This search runs through 10 crystals of three elements one at a time, calculating the shear modulus with MACE-MPA-0 in MACE, until one gives 19.2 GPa within 3.0 GPa. Earlier calculations give the volume per atom of each candidate:

```
candidate  structure  volume per atom (Å³)
MgZn5O6           C2                12.375
LiAu2Pt         P2/m                16.465
Ta2Nb4C3        C2/m                13.987
Ni4Te3Se       P-6m2                17.985
CoCuW6          Pm-3                14.872
Cd2SO         P4/mmm                17.001
Au3Pd3Sn2      P-6m2                18.002
NiRuBi2        P-3m1                20.171
LiAg3I4         C2/m                29.106
ScBAs2            Cm                17.456
```

Earlier results for crystals of three elements show that those with a larger volume per atom mostly have a lower shear modulus. This guides the choice of candidates. First, CoCuW6 is calculated. Result: 106.8 GPa. This is too high, so the next candidate has a larger volume per atom: LiAg3I4, with 29.106 Å³. It gives 9.2 GPa. This is too low, so the next candidate has a smaller volume per atom: Au3Pd3Sn2, with 18.002 Å³. It gives 18.6 GPa. The search ends with this crystal.